The pressure at which Cd4SeS3 (P3m1) attains a specified volume per atom

The aim is to find the pressure at which Cd4SeS3 (P3m1) attains a volume per atom of 25.277 Å³ (tolerance 0.200 Å³). Calculations with PBE in the unnamed code are used to answer this. The admissible settings are limited to 0, 2, 4 and 8 GPa.

At 0 GPa, the initial calculation yields 26.928 Å³. At this stage the result is too high. It is known that pressure lowers the volume per atom. The search therefore moves to 2 GPa, where the value is 25.969 Å³.

From the last two runs, a linear estimate puts the target at approximately 3.4 GPa. The nearest setting that can be used is 4 GPa, which gives 25.169 Å³. The value is sufficiently close to the target of 25.277 Å³, and the search is complete after three runs.